The question here is the thickness of a film with (110) faces at which the electron affinity of CdO (zinc blende) comes to 4.449 eV, within 0.030 eV. It is answered by calculations with HSE06+D3(BJ) in VASP. Relaxation of the crystal structures had been done with r2SCAN before the present calculations. Calculations can be done at 5.4, 7.2, 9 and 10.8 Å and at no other setting.

The search begins at 10.8 Å, with a result of 5.044 eV. A value that is too high at the outermost setting leaves a single direction open. The search therefore continues with 7.2 Å and obtains 4.801 eV. The last change went the right way without reaching the target. Continuing to 5.4 Å gives 4.433 eV. The result lies close enough to 4.449 eV, so the search stops after three runs.